We search 11 films that contain tellurium for an electron affinity of 3.342 eV, within 0.050 eV. Each candidate is calculated in turn with HSE06 in the unnamed code. The table below gives the band gap of every candidate. These values come from earlier calculations.

```
candidate          crystal structure    film  band gap (eV)
MgTe(11-20)                NiAs type   8.4 Å            2.6
Mg2Cd3Te3Se2(010)                 Cm   6.7 Å            2.7
Ga2GeTe(110)                   I-42d  16.8 Å            1.1
Ga2In2Te5S(010)                   Cm   4.2 Å            2.0
Ag2GeTeS2(010)                  Imm2  17.8 Å            1.1
MgHgTe2(110)                   I-42d   6.8 Å            2.2
ZnInAsTe(11-20)                  R3m   6.4 Å            1.4
Ag2SiTe3(010)                 Cmc2_1   7.6 Å            1.9
MgZnTe2(110)                   I-42d  20.0 Å            2.8
Cd4HgTe4Se(100)                 Imm2   4.5 Å            2.5
Ag2SnTe2Se(010)               Cmc2_1  20.1 Å            0.9
```

For films that contain tellurium, a larger band gap mostly goes with a smaller electron affinity. The search uses this trend to pick candidates. The search begins with Ag2GeTeS2(010), which gives an electron affinity of 4.471 eV. This is too high. So a crystal with a larger band gap is next: MgZnTe2(110), with a band gap of 2.8 eV. It gives 3.171 eV. By a straight line through the last two results, the target needs a band gap of about 2.6 eV. We pick MgTe(11-20), whose band gap of 2.6 eV is closest. It gives 3.734 eV. The last two results define a straight line. It meets the target at a band gap of about 2.7 eV. Mg2Cd3Te3Se2(010), at 2.7 eV, is nearest among those left. It yields 3.375 eV. This is the crystal that was looked for. The search took four runs.